In this section I try to find which of 9 crystals that contain titanium has a band gap of 2.0 eV to within 0.1 eV, calculating the band gap of one candidate after another with PBEsol+U in Quantum ESPRESSO. The following table gives the mean atomic mass of each candidate, which was known before the search.

```
candidate                  mean atomic mass (u)
Sr2HfTiO6 (Fm-3m)                          49.8
PbTiO3 (cubic perovskite)                  60.6
ZrTiO4 (I-4m2)                             33.8
HfTi2GeO8 (P3)                             39.6
LaTi2TaO8 (I-4m2)                          45.3
TiGeO4 (F-43m)                             30.7
BaTiO3 (P3m1)                              46.6
BaTiTe3 (P3m1)                            113.6
PbTiO3 (R3m)                               60.6
```

The choice of candidates was guided by earlier results for crystals that contain titanium, which show that those with a higher mean atomic mass mostly have a smaller band gap.

The first candidate is TiGeO4, whose band gap comes out as 4.5 eV. Because the last result is too high, PbTiO3 (cubic perovskite) was taken next, as its mean atomic mass of 60.6 u is higher, and the calculation gives 2.0 eV. Since this result lies within the tolerance, this crystal is the one being looked for, and the search was complete after two runs.